**The volume per atom of Si2GeC (P-4m2) as a function of strain along [110] under uniaxial stress**

For Si2GeC (P-4m2), we seek the strain along [110] under uniaxial stress at which the volume per atom equals 14.847 Å³ within 0.010 Å³, using PBEsol calculations in Quantum ESPRESSO. For reference, the available settings are -2.4, -1.6, -0.8 and 0 %, and no others.

Starting at 0 %, the calculation gives 14.867 Å³.

So far the result is too high, and stretching a crystal usually gives it more volume. The search therefore continues with -0.8 %, and the value becomes 14.817 Å³.

No setting meets the target of 14.847 Å³. The neighbouring settings -0.8 % and 0 % give results on either side of it, and both fall outside the tolerance. Of these, 0 % comes closest at 14.867 Å³. Interpolating linearly, the target would be reached at about -0.32 %.